Tuning the Young's modulus of Zn4SiSn3P8 (C2) by share of Zn replaced by Cu

At what share of Zn replaced by Cu does the Young's modulus of Zn4SiSn3P8 (C2) equal 87.36 GPa to within 2.00 GPa? This is determined by PET-MAD-S 1.6 calculations in UPET 0.3.1. Calculations are available only at the following settings: 25, 50, 75 and 100 %.

The first run, at 100 %, gives 60.59 GPa.

An extreme setting was used first and gave a value below the target. The search is thus confined to the settings on the opposite side, of which 50 % is taken next. It yields 88.02 GPa.

With this result the target of 87.36 GPa is reached within the tolerance, and the search stops.

An interpolation between the runs puts the setting that gives exactly 87.36 GPa near 51.2 %.